Which of 8 crystals with the wurtzite structure has a density of states near the Fermi level of 0.154 states/eV per atom, within 0.020 states/eV per atom? The density of states near the Fermi level is calculated for one candidate at a time. The calculations use LDA in SIESTA 5.4.2. We start from known values. Earlier calculations give the volume per atom of all candidates, listed here.

```
candidate  volume per atom (Å³)
BS                       11.441
GeSn                     28.253
NbN                      12.723
GePb                     31.169
InC                      16.337
WN                       11.406
HfN                      14.068
WC                       12.230
```

Earlier results for crystals with the wurtzite structure show a trend. Those with a larger volume per atom mostly have a lower density of states near the Fermi level. This guides the choice.

The search begins with WC. The density of states near the Fermi level is 0.240 states/eV per atom.

This lies above the target. A larger volume per atom should help. HfN is taken next, with a volume per atom of 14.068 Å³. The result is 0.669 states/eV per atom.

HfN shows the limits of the guide. Its result is further from the target. The volume per atom does not explain everything. The search goes on. A larger volume per atom is needed, and GePb (31.169 Å³) is calculated next, returning 0.153 states/eV per atom.

The value lies within the tolerance. The crystal we wanted has been found.